Density of Bi8Se3S (P3m1) as a function of strain along [0001] under uniaxial stress

The runs below seek the strain along [0001] under uniaxial stress at which Bi8Se3S (P3m1) has a density of 8.52 g/cm³, within 0.01 g/cm³. All of them were carried out with PBE in VASP 6.6.1. Runs can be carried out at 0, +0.8, +1.6 and +2.4 % and at no other settings.

The search begins at 0 %, where the result is 8.55 g/cm³. The value so far was too high, and since stretching a crystal usually lowers its density, the search moved to +1.6 %, which gave 8.49 g/cm³. From a straight line through the previous two points, the target should lie at about +0.80 %. The run at +0.8 %, the closest setting available, returns 8.52 g/cm³. That result lies close enough to the target of 8.52 g/cm³, and no further runs were needed.